Selecting a crystal from crystals that contain cobalt by its mean nearest-neighbour distance

To find the crystal among 15 crystals that contain cobalt whose mean nearest-neighbour distance is 2.357 Å, within 0.020 Å, the candidates were calculated one by one with SevenNet 0.13.0 at the SevenNet-0 level.

The mean atomic mass of every candidate is already known and is listed in the table below.

\begin{tabular}{lr}
\hline
candidate & mean atomic mass (u) \\
\hline
Co2CuRu (Cm) & 70.6 \\
Co4Ni (Immm) & 58.9 \\
MnCoNi5Cu (Pmmm) & 58.9 \\
InCo4Bi (P-6m2) & 93.3 \\
Co3RuSi8 (R-3m) & 41.9 \\
CoAs3 (Im-3) & 70.9 \\
NbCo4W (F-43m) & 85.4 \\
HfCo2PdSi4 (Pm) & 64.4 \\
Co3Ru (Cmc2\_1) & 69.5 \\
FeCoNi2B2 (Fmm2) & 42.3 \\
Co3Ru3WMo (P-6m2) & 95.0 \\
Ba2CoCuO6 (P-3m1) & 49.3 \\
AlCo3C (Pm-3m) & 43.2 \\
Fe3Co3Ni4 (P4mm) & 57.9 \\
In4CoNi5AgPd (Pmm2) & 85.5 \\
\hline
\end{tabular}

Earlier results for crystals that contain cobalt show that those with a higher mean atomic mass mostly also have a larger mean nearest-neighbour distance, and this trend was used to guide the choice of candidates. The search begins with Ba2CoCuO6, for which the calculation gives 2.086 Å. As this is too low, a crystal with a higher mean atomic mass was needed, so CoAs3 (mean atomic mass of 70.9 u) came next and gave 2.349 Å. That is within the tolerance, which identifies this crystal as the one being searched for.